This section looks for the pressure that brings the lattice parameter a of PbTe (rock salt) to 6.496 Å within 0.009 Å. Each run is a PBE calculation in CP2K. The available settings are 0, 0.5, 1 and 2 GPa. Nothing in between can be computed.

Our starting point is 0 GPa, with a result of 6.568 Å. It helps to remember that pressure usually shortens the lattice parameters. Our value is too high, so 0.5 GPa is the next setting on the right side, and it gives 6.540 Å.

Fitting a straight line to the last two points gives about 1.29 GPa. The closest setting we can use is 1 GPa, with a result of 6.514 Å. Since the last step went the right way without reaching the target, we try 2 GPa, further on, which gives 6.467 Å. Here the search runs out of settings. 6.496 Å lies between what 1 GPa and 2 GPa give, but both results are outside the tolerance. The nearer one comes from 1 GPa, with 6.514 Å. A straight line between the two results suggests about 1.38 GPa as the setting that would reach the target.